Calculations with r2SCAN in the unnamed code are made one candidate at a time to find which of 10 lithium-doped crystals that contain sulfur has a change in volume per atom of -0.70 %, within 0.09 %.

Previously calculated values of distance to the site's neighbours are as follows.

```
candidate     crystal structure                      defect  mean distance to neighbours (Å)
Zn2CdHgSe2S2                 Pm  Li-doped, cell of 32 atoms                           2.4398
Zn2SeS                     P3m1  Li-doped, cell of 36 atoms                           2.4336
PtS                    P4_2/mmc  Li-doped, cell of 32 atoms                           2.3806
Pb3Se2S                    Immm  Li-doped, cell of 30 atoms                           2.9852
Pb7Te2S5                   C2/m  Li-doped, cell of 28 atoms                           3.0354
MgZn5Te3S3                   Pm  Li-doped, cell of 24 atoms                           2.5535
CuInS2                    I-42d  Li-doped, cell of 32 atoms                           2.3978
Mg2Zn2SiGeS8               C2/m  Li-doped, cell of 28 atoms                           2.5119
Mg2Zn3S5                    R3m  Li-doped, cell of 40 atoms                           2.3769
MgS                      P6_3mc  Li-doped, cell of 48 atoms                           2.4614
```

The choice of candidates follows a trend seen in earlier results for lithium-doped crystals that contain sulfur, where a larger distance to the site's neighbours mostly goes with a smaller change in volume per atom.

1. The first candidate is Li-doped PtS, with a calculated change in volume per atom of 0.25 %.
2. The result is too high. The next candidate, Li-doped MgZn5Te3S3, has a larger distance to the site's neighbours (2.5535 Å) and gives -0.78 %.

This crystal therefore meets the criterion, and the search stops after two runs.